**Finding the biaxial strain in the (11-20) plane that gives a target in-plane stress for CoPdSO (R3m)**

For CoPdSO (R3m), I searched for the biaxial strain in the (11-20) plane that gives an in-plane stress of 3.33 GPa within 0.70 GPa, using PBEsol in Quantum ESPRESSO. There are no runs outside -2, -1, +1 and +2 %, so intermediate settings cannot be checked.

The initial calculation at -2 % gives -7.84 GPa.
Current result: too low. More stretching needs more tensile stress, so the correction points one way, and -1 % is the next run. It gives -3.72 GPa.
A straight-line estimate through the last two runs gives about +0.7 %. Running the nearest setting, +1 %, yields 3.52 GPa.
This meets the target within the tolerance. Total: three runs.